# A crystal with the wanted effective hole mass among crystals of space group R3m

The task is to find, among 12 crystals of space group R3m, one with an effective hole mass of 0.47 mₑ within 0.03 mₑ. The effective hole mass is calculated with PBE+D3(BJ) in SIESTA 5.4.2, candidate by candidate.

Earlier calculations have already provided the band gap of every candidate:

| candidate | band gap (eV) |
|---|---|
| AlGa4As5 | 0.6 |
| In2BrN | 0.6 |
| Mg4CdSe5 | 1.8 |
| Al4In3As4P3 | 1.0 |
| Mg4CdS5 | 2.4 |
| Mg4CdTe5 | 1.9 |
| GaAlP2 | 1.6 |
| Ga2SeS | 1.1 |
| RbLuAsI | 2.0 |
| Al2In3As3P2 | 0.6 |
| LuTlPI | 1.6 |
| InBSbP | 0.6 |

For crystals of space group R3m, earlier results link a larger band gap mostly to a larger effective hole mass. The next candidate is chosen accordingly.

We start with InBSbP. Its effective hole mass comes out as 0.16 mₑ.

Too low. We move to a larger band gap and take Ga2SeS (1.1 eV), which gives 0.29 mₑ.

The last two results, joined by a straight line, point to a band gap near 1.8 eV. Among those left, Mg4CdSe5 at 1.8 eV is closest, and it gives 0.49 mₑ.

With the target, 0.47 mₑ, met, this is the crystal sought. The search ends after three runs.